Target: a density of 3.674 g/cm³ for Ca6GeSnO2 (P4/mmm), within 0.010 g/cm³. Variable: biaxial strain in the (001) plane. Method: PBE+D3(BJ) in VASP. The calculations can be done at -1.2, 0, +1.2 and +2.4 % and at no other setting.

At 0 %, the first run gives 3.644 g/cm³. Because stretching a crystal usually lowers its density and the current value is too low, the next setting to try is -1.2 %. This yields 3.711 g/cm³. No setting reaches 3.674 g/cm³ within the tolerance. The two neighbouring settings -1.2 % and 0 % give results on either side of it. Of these, 0 % is closer, with 3.644 g/cm³. Drawing a straight line between the results gives roughly -0.5 %.